## Matching a wanted formation energy within a set of crystals of space group R-3m that contain sulfur

Among 10 crystals of space group R-3m that contain sulfur, one with a formation energy of -0.4400 eV/atom, within 0.0300 eV/atom, is sought. Calculations with LDA in CP2K 2026.2 are run one candidate at a time.

The table below gives the mean atomic mass of each candidate, which is already known.

| candidate | mean atomic mass (u) |
|---|---|
| MoS2 | 53.36 |
| Ni3Pb2S2 | 93.51 |
| VS2 | 38.35 |
| Co3Sn2S2 | 68.33 |
| Mg5TeS4 | 37.74 |
| Ge2SeS | 64.07 |
| Zn5TeS4 | 58.27 |
| Sn2TeS3 | 76.87 |
| Ge4TeS3 | 64.29 |
| Sn2SeS | 87.11 |

Among crystals of space group R-3m that contain sulfur, a higher mean atomic mass mostly goes with a higher formation energy. This follows from earlier results and guides the search.

1. For Sn2TeS3, the first candidate, the calculated formation energy is -0.3678 eV/atom.
2. Since the value is too high, we move to a lower mean atomic mass. The candidate is Co3Sn2S2 (68.33 u), which gives -0.4390 eV/atom.

This is the crystal we were looking for. No more candidates are needed.